We looked for an elastic constant C12 of 37 GPa, within 1 GPa, among 13 crystals that contain sulfur. One candidate at a time was calculated with Stillinger-Weber in LAMMPS. The table below lists the volume per atom of each candidate, taken from earlier calculations.

| candidate | volume per atom (Å³) |
|---|---|
| Cd5HgTe3S3 (P3m1) | 29.13 |
| Cd4Se3S (P3m1) | 26.95 |
| Cd3Hg4Se3S4 (R3m) | 26.22 |
| ZnCd2HgSe2S2 (R3m) | 25.09 |
| Cd6SeS5 (P3m1) | 25.29 |
| Cd2SeS (R3m) | 26.23 |
| Zn5Se4S (I-4m2) | 22.23 |
| Zn2Cd4Se5S (P3m1) | 25.45 |
| Cd4TeSe2S (P-42m) | 28.43 |
| Zn5Te2S3 (R3m) | 23.32 |
| Hg3TeS2 (I-4m2) | 27.66 |
| Cd6TeS5 (P3m1) | 26.19 |
| Zn3Cd5Se7S (R3m) | 25.35 |

For crystals that contain sulfur, earlier results indicate that the elastic constant C12 is mostly lower where the volume per atom is larger. The choice of candidates follows this trend.

1. For the first candidate, Cd2SeS, the elastic constant C12 came out as 34 GPa.
2. With the result below the target, we turned to Cd6TeS5, whose volume per atom of 26.19 Å³ is smaller. It yielded 36 GPa.

It is therefore the crystal that was looked for. The search required two runs.